Selecting from crystals of space group P6_3/mmc by formation energy

This search looks through 10 crystals of space group P6_3/mmc for a formation energy of -1.509 eV/atom, within 0.040 eV/atom. I ran SCAN calculations in VASP 6.6.1 for one candidate after another. The candidates and their known mean atomic mass are as follows.

| candidate | mean atomic mass (u) |
|---|---|
| InI | 120.86 |
| ZrNi2Sb | 82.59 |
| CaHCl | 25.51 |
| ZrInNi2 | 80.86 |
| ZrNi2Sn | 81.83 |
| ScRu2 | 82.37 |
| TaC | 96.48 |
| Ta2Ga | 143.87 |
| CaHBr | 40.33 |
| CaHI | 56.00 |

Among crystals of space group P6_3/mmc, earlier results indicate that a higher mean atomic mass usually comes with a higher formation energy. This tells me which candidate to try.

I began with CaHI, whose formation energy I calculated as -1.267 eV/atom. Since the value exceeds the target, I took CaHBr, whose mean atomic mass is lower at 40.33 u. The result was -1.526 eV/atom. With this result inside the tolerance, I have found the crystal, after two runs.